# Reaching a chosen band gap in AlBN2 (P-3m1) by adjusting pressure

Calculations with r2SCAN+D3(BJ) in VASP are used to determine the pressure at which the band gap of AlBN2 (P-3m1) comes to 2.356 eV, within a tolerance of 0.040 eV. Before these calculations, the crystal structures had been relaxed with a different method, namely PBE+D3(BJ). In answering it, we can draw only on calculations at 0, 1.5, 3, 4.5 and 6 GPa, the settings at which runs are possible.

The first run, at 6 GPa, gives 1.768 eV. With the first setting at the end of the range giving a value that is too low, there is only one direction left in which to look. The search therefore continues with 3 GPa, which yields 2.164 eV. From the last two points, a straight line hits the target at about 1.5 GPa. Running at 1.5 GPa, as close as the settings allow, yields 2.358 eV. This lies within the tolerance of the target, so the search ends here.